Runs with PBEsol in the unnamed plane-wave code are made on 12 films that contain lead, one candidate at a time, to find one with an ionisation energy of 7.27 eV to within 0.10 eV.

Earlier calculations give the following values of mean nearest-neighbour distance for the candidates.

| candidate | crystal structure | film | mean nearest-neighbour distance (Å) |
|---|---|---|---|
| CdPbTe2(11-20) | R-3m | 6.7 Å | 2.9115 |
| SiGe2Pb(11-20) | P3m1 | 10.4 Å | 2.4768 |
| Hg2Pb3Te5(11-20) | – | 11 Å, Hg at the surface | 2.9945 |
| PbSe(110) | rock salt | 8.7 Å | 2.8544 |
| MgPbO3(11-20) | R3c | 10.8 Å | 2.0591 |
| CdPb4Te5(110) | I4/m | 14.2 Å | 2.9909 |
| ZrTiPb2O6(010) | Amm2 | 12.0 Å | 2.0284 |
| Ba2SnPbO6(100) | I4/m | 5.9 Å | 2.1376 |
| Ge2PbSe3(001) | – | 9 Å, Ge at the surface | 2.8003 |
| WPbO4(001) | I4_1/a | 6.0 Å | 1.9041 |
| Pb2TeSe(001) | C2/m | 21.8 Å | 3.0258 |
| CdPbAsP(010) | Cc | 4.3 Å | 2.5391 |

As a guide: in earlier results for films that contain lead, a larger mean nearest-neighbour distance usually came with a lower ionisation energy. A first run on CdPbAsP(010) returns an ionisation energy of 5.17 eV. As the result is below the target, the next candidate should have a smaller mean nearest-neighbour distance. WPbO4(001), at 1.9041 Å, comes out at 7.22 eV. This crystal is the one sought, and the search ends.